The aim is a minimum direct gap of 0.59 eV (within 0.08 eV) among 12 crystals that contain gallium. optB88-vdW calculations in SIESTA treat one candidate at a time. Previously calculated values of the volume per atom for all candidates are collected in the table that follows.

```
candidate  structure  volume per atom (Å³)
YGaIn2N4          Pm                 15.64
GaBN2            R3m                  8.90
Ga2AsP         P-4m2                 22.69
ZnGa4CdO8      F-43m                 11.44
AlGa2As3      P6_3mc                 24.10
Ga4As3P         Amm2                 23.43
AlGa2N3        I-4m2                 11.48
GaAs3N4         P3m1                 16.30
LiLu4GaS8      F-43m                 23.07
Ga4AsP3         Amm2                 21.98
AlGa2P3         P3m1                 21.33
GaBAsP           R3m                 17.78
```

Guided by earlier results for crystals that contain gallium, in which a larger volume per atom mostly accompanies a smaller minimum direct gap, the search picks candidates accordingly.

We begin with AlGa2P3, obtaining 1.37 eV. A larger volume per atom is needed, and AlGa2As3 (24.10 Å³) is calculated next, returning 0.35 eV. From a straight line through the two latest points, the target lies near a volume per atom of 23.45 Å³. We calculate Ga4As3P, at 23.43 Å³, and obtain 0.24 eV. With Ga4As3P, the rule of thumb based on volume per atom fails, and the result moves away from the target. The search continues. Since the value is too low, Ga4AsP3 is tried next, having a smaller volume per atom of 21.98 Å³. It yields 0.97 eV. A straight line through the last two results puts the target at a volume per atom of about 22.73 Å³. Closest among those left is Ga2AsP (22.69 Å³), which gives 0.62 eV. The result matches the target of 0.59 eV, so this crystal is the one sought.